Runs with SCAN in VASP search for the pressure that brings the band gap of K2TeOF4 (Cmcm) to 5.11 eV, within 0.04 eV. Geometries were taken from r2SCAN relaxations done before these calculations. At 0, 5, 10 and 20 GPa a run is possible, and at no other setting.

At 0 GPa, the first result is 5.34 eV.

Already at an end of the range, the first run gave a value that is too high. That leaves settings on one side only. Next is 10 GPa, which gives 4.93 eV.

A straight line through the last two runs reaches the target near 5.6 GPa. The nearest available setting is 5 GPa, which gives 5.11 eV.

That is within the tolerance of the target, so the search ends.